The goal is a crystal with a formation energy of -0.48 eV/atom, within 0.10 eV/atom, from a pool of 15 crystals of four elements. Calculations with PBEsol, run in VASP, check the candidates one by one.

Each candidate's mean nearest-neighbour distance has been calculated before. The values are as follows.

```
candidate    structure  mean nearest-neighbour distance (Å)
Ca3ZrAs2C        P-6m2                                 2.61
BaSrFe4P4         Cmmm                                 2.39
ScAl2GaN4         P2/m                                 2.06
Pb8Sb4H2O       I4/mmm                                 2.62
LuAlSi2O7         C2/c                                 1.70
HfMnCu2S4        I-42m                                 2.30
Ti2SnPb3O9      P4/mmm                                 2.12
SrGeCO             R3m                                 2.09
ZrHfGe2O8        P-4m2                                 1.93
Ta2Nb3CN4           Cm                                 2.20
In5Cu3Sn3Sb       Amm2                                 2.73
MgPb4TeSe4         R3m                                 2.98
LaGaBi2Br3      P4/mmm                                 2.96
Ti2TaVSe8         Cmm2                                 2.46
SrCaZn4Bi4        P2/m                                 2.87
```

The search is guided by earlier results for crystals of four elements, in which a larger mean nearest-neighbour distance usually came with a higher formation energy.

First up is Ti2SnPb3O9, which gives -2.08 eV/atom.

The result lies below the target. We move to a crystal with a larger mean nearest-neighbour distance, In5Cu3Sn3Sb (2.73 Å), and get 0.03 eV/atom.

A straight-line estimate from the last two runs calls for a mean nearest-neighbour distance of around 2.58 Å. Next comes Ca3ZrAs2C, the nearest remaining candidate at 2.61 Å, which gives -0.50 eV/atom.

This is the crystal the search was looking for, found after three runs.